### Selecting from crystals of space group I4/m that contain oxygen by volume per atom

Which of 10 crystals of space group I4/m that contain oxygen has a volume per atom of 12.606 Å³, within 0.100 Å³? We compute the volume per atom one candidate at a time with PBEsol in VASP.

Listed below is the mean atomic mass of each candidate, already known:

| candidate | mean atomic mass (u) |
|---|---|
| NbPb2BiO6 | 81.23 |
| ZnGa2GeO6 | 37.34 |
| Sr2TiPbO6 | 52.63 |
| Ba2ZrPbO6 | 66.91 |
| Sr2HfPbO6 | 65.69 |
| Ba2LaVO6 | 56.05 |
| Sr2CaMoO6 | 40.73 |
| Ba2NbSnO6 | 58.23 |
| Ca2TiTaO6 | 40.50 |
| Sr2ZrPbO6 | 56.97 |

Among crystals of space group I4/m that contain oxygen, a higher mean atomic mass has mostly gone with a larger volume per atom in earlier results. The choice follows this.

1. For NbPb2BiO6, the first candidate, the result is 14.761 Å³.
2. Since the value is too high, we pick Ba2NbSnO6 with its lower mean atomic mass (58.23 u) and obtain 14.624 Å³.
3. Above the target, hence Sr2CaMoO6 next, whose mean atomic mass of 40.73 u is lower. Result: 13.605 Å³.
4. Too high. Next is ZnGa2GeO6, with the lower mean atomic mass of 37.34 u, giving 10.858 Å³.
5. By a straight line through the last two results, the target lies at a mean atomic mass of about 39.50 u. The closest remaining crystal, Ca2TiTaO6 (40.50 u), gives 11.711 Å³.

After five runs, the search stops without a find. Going by the results and the search rule, the mean atomic mass should be between 40.50 u and 40.73 u, and none of the remaining candidates has a value in that range. The closest was Ca2TiTaO6, with 11.711 Å³.